Search among crystals that contain indium for a target band gap

To identify which of 11 crystals that contain indium reaches a band gap of 0.7 eV, within 0.1 eV, the candidates are calculated in turn with PBEsol in FLEUR. All calculations were performed on structures relaxed with r2SCAN.

Values of the mean atomic mass are known for all candidates and are summarised below.

| candidate | structure | mean atomic mass (u) |
|---|---|---|
| InAg | P4mm | 111.34 |
| InBi | NiAs type | 161.90 |
| In4SeC2S | I-4 | 74.29 |
| ScInN2 | Amm2 | 46.95 |
| Zr3AlIn2 | P4/mmm | 88.38 |
| InCo2 | P6_3/mmc | 77.56 |
| InAgS2 | I-42d | 71.70 |
| AlInSe2 | Pmmn | 74.94 |
| ScIn2N3 | Cmc2_1 | 52.77 |
| YSc4InN6 | C2/m | 38.97 |
| InSe | rock salt | 96.90 |

Earlier results for crystals that contain indium show that a higher mean atomic mass mostly goes with a smaller band gap. This is used to guide the choice.

As the first candidate, In4SeC2S is calculated, and its band gap comes out as 0.4 eV.

This is too low, so a crystal with a lower mean atomic mass is taken next: ScInN2, with 46.95 u. It gives 0.8 eV.

The target is met by this crystal, so no further candidates are examined.